Matching a wanted net spin moment per atom within a set of crystals that contain nickel

Using VASP 6.6.1 with PBE, we calculate the net spin moment per atom of 12 crystals that contain nickel one at a time, until one reaches 0.912 μB within 0.070 μB. The table below summarizes the volume per atom of each candidate, taken from earlier calculations.

```
candidate,volume per atom (Å³)
Ta4Ni9Pt3 (P-6m2),13.4
ErNiCuSi2 (I-4m2),15.4
LuMn2Ga2Ni (P-62m),15.9
Fe2CoNi (P-6m2),11.3
La2NiGe3 (P6/mmm),22.3
VGa4Co2Ni13 (P4/mmm),11.4
Fe3CoNi2 (Pmmm),11.3
Mn3Co2Ni (P-3m1),12.0
SrYCo14Ni3 (R3m),12.9
Ca2ZnNi2Pb6 (Cmcm),26.5
Fe2NiP (I-4),11.0
Ca3Al7Ni2 (R-3m),18.9
```

The choice is guided by what earlier results show for crystals that contain nickel. Within this group, a larger volume per atom mostly comes with a smaller net spin moment per atom. We begin with Ta4Ni9Pt3, which gives 0.000 μB. The result is below the target. We therefore choose a candidate with a smaller volume per atom, namely Fe2NiP at 11.0 Å³, and obtain 0.936 μB. With this, the target of 0.912 μB is met, and the search among the crystals ends.